## Finding the right strain along [0001] under uniaxial stress for a target density in AlGaIn2Se6 (R3)

My question here is simple: what strain along [0001] under uniaxial stress brings the density of AlGaIn2Se6 (R3) to 5.42 g/cm³, give or take 0.01 g/cm³? To find out, I ran PBE calculations in VASP 6.6.1. I could only run the calculations at 0, +1, +2 and +3 %, so the answer has to come from those settings.

The first calculation, at 0 %, comes out at 5.51 g/cm³. So far the value was too high. It is well established that stretching a crystal usually lowers its density, so the next setting to try was +2 %, and it gave 5.45 g/cm³. By a straight line through the last two points, the target should lie around +3.0 %. At +3 %, the nearest setting, the result is 5.42 g/cm³. That result lies within the tolerance, so three runs were all it took.